The aim is to establish the biaxial strain in the (001) plane for which the band gap of TeH2O3 (P1) lies within 0.010 eV of 5.660 eV. To this end, runs at several settings were made with GLLB-SC in GPAW. These calculations start from structures that had been relaxed with r2SCAN+D3(BJ). Calculations can be performed only at the following settings: -3.6, -2.4, -1.2 and 0 %.

Starting at 0 %, one obtains 5.711 eV.
The next run uses -1.2 % and gives 5.680 eV. It was chosen because the first run, at a setting at one end of the range, had given a value that was too high, which left only settings on one side.
A linear estimate from the last two results places the target near -2.0 %. The run is therefore made at -2.4 %, the closest setting available, and yields 5.628 eV.
The target of 5.660 eV lies between the results for the neighbouring settings -2.4 % and -1.2 %, but neither result is within the tolerance. The closer of the two is -1.2 %, with 5.680 eV. A straight line between the two results reaches the target at about -1.7 %.

The runs described above are listed below in the order in which they were carried out.

| strain (%) | band gap (eV) |
|---|---|
| 0 | 5.711 |
| -1.2 | 5.680 |
| -2.4 | 5.628 |